**Searching among crystals that contain bromine for a given Young's modulus**

The task is to find, among 15 crystals that contain bromine, one whose Young's modulus is 20.2 GPa within 1.0 GPa. Candidates are calculated one by one with PET-OMAD-S, using UPET.

Each candidate has a mean nearest-neighbour distance known from earlier calculations. These values appear in the following table.

```
candidate              mean nearest-neighbour distance (Å)
K5Br2Cl3 (R-3m)                                      3.162
KBr (rock salt)                                      3.275
Cs2SeBr6 (Fm-3m)                                     2.842
InCdS2Br (C2/m)                                      2.626
Rb3I2Br (P4/mmm)                                     3.672
K2BrCl (P4/mmm)                                      3.204
La2GaBiBr3 (P4/mmm)                                  2.974
Ca2PBr (R-3m)                                        2.889
Ba3SrBr2N2 (Pm)                                      2.852
KSn2AsBr2 (P-6m2)                                    3.060
Na3LiBr4 (Pm-3m)                                     2.913
Li3AgBr4 (Pm-3m)                                     2.767
Cs2SnPbBrCl5 (P4/mmm)                                3.012
CsK3Br4 (Pm-3m)                                      3.386
CsSnBrCl2 (P4/mmm)                                   3.005
```

Within crystals that contain bromine, earlier results show the Young's modulus mostly falling as the mean nearest-neighbour distance rises, so that a larger mean nearest-neighbour distance points to a lower Young's modulus. This guides the selection. Calculated first, Ca2PBr has a Young's modulus of 57.3 GPa. This is too high, so a crystal with a larger mean nearest-neighbour distance comes next: Rb3I2Br, with 3.672 Å. It gives 20.0 GPa. With this result inside the tolerance, the search among the crystals stops here.